At which share of Zn replaced by In does the lattice parameter c of MgZn2O3 (Cm) reach 7.701 Å, within 0.005 Å? Calculations with PBEsol in the unnamed plane-wave code answer this. Runs can be made at 0, 8.33, 12.5 and 25 % only.

The search starts at 12.5 %. This gives 7.715 Å.
The result is too high. A second run at 25 % shows the direction. It gives 7.795 Å.
The step went the wrong way. At 8.33 %, on the other side, the value is 7.690 Å.
No available setting met the tolerance. The target of 7.701 Å lies between the results for 8.33 % and 12.5 %, but neither is close enough. The closer result came from 8.33 %, with 7.690 Å. A straight line between the two results reaches 7.701 Å at about 10.2 %.

The table below lists all runs described above, in the order in which they were made.

| share replaced (%) | c (Å) |
|---|---|
| 12.5 | 7.715 |
| 25 | 7.795 |
| 8.33 | 7.690 |